This search looked among 14 crystals that contain zirconium for one with a formation energy of -2.684 eV/atom, within 0.100 eV/atom, calculating one candidate after another with SevenNet-0 in SevenNet 0.13.0. Values of the mean nearest-neighbour distance from earlier calculations are given below for all candidates.

```json
[
  {"candidate": "ZrHfCd2O6 (P4/mmm)", "mean nearest-neighbour distance (Å)": 2.225},
  {"candidate": "Zr3NbC4 (R-3m)", "mean nearest-neighbour distance (Å)": 2.318},
  {"candidate": "ZrReSi (P-62m)", "mean nearest-neighbour distance (Å)": 2.599},
  {"candidate": "CaZrTiPbO6 (F-43m)", "mean nearest-neighbour distance (Å)": 2.157},
  {"candidate": "Zr3O (P6_322)", "mean nearest-neighbour distance (Å)": 2.289},
  {"candidate": "Zr4ZnGeC2 (P-6m2)", "mean nearest-neighbour distance (Å)": 2.470},
  {"candidate": "Y2Zr3Al3 (Amm2)", "mean nearest-neighbour distance (Å)": 2.971},
  {"candidate": "Sr4ZrHf3O12 (P4/m)", "mean nearest-neighbour distance (Å)": 2.195},
  {"candidate": "ZrTiNbO6 (P3m1)", "mean nearest-neighbour distance (Å)": 2.122},
  {"candidate": "ZrTi2O6 (C2)", "mean nearest-neighbour distance (Å)": 1.840},
  {"candidate": "ZrHfMn (Imma)", "mean nearest-neighbour distance (Å)": 2.697},
  {"candidate": "Zr4CN3 (Pm-3m)", "mean nearest-neighbour distance (Å)": 2.322},
  {"candidate": "Sr2ZrHfO6 (P4/mmm)", "mean nearest-neighbour distance (Å)": 2.247},
  {"candidate": "ZrMoN2 (Pmm2)", "mean nearest-neighbour distance (Å)": 2.228}
]
```

The choice was guided by earlier results for crystals that contain zirconium, in which a larger mean nearest-neighbour distance mostly went with a higher formation energy. First, ZrReSi was calculated: -0.764 eV/atom. Since the value exceeded the target, CaZrTiPbO6, with its smaller mean nearest-neighbour distance of 2.157 Å, was taken next, giving -2.733 eV/atom. This was the crystal that was sought, and the search stopped after two runs.